This search looked for the thickness of a film with (11-20) faces at which LiGaS2 (P3m1) had an electron affinity of 4.41 eV, within 0.05 eV. All runs used PBEsol in GPAW 26.7.0. Runs were limited to 3.8, 7.6, 11.4 and 15.2 Å, and the answer was sought among these settings only.

At 3.8 Å, the first calculation gave 3.41 eV. The first result, obtained at the end of the available range, was too low. Only one direction was left to search, and 11.4 Å was tried next. It gave 4.28 eV.

That moved toward the target without reaching it, and we continued to 15.2 Å, which gave 4.43 eV. The value fell within the tolerance around the target of 4.41 eV, which ended the search.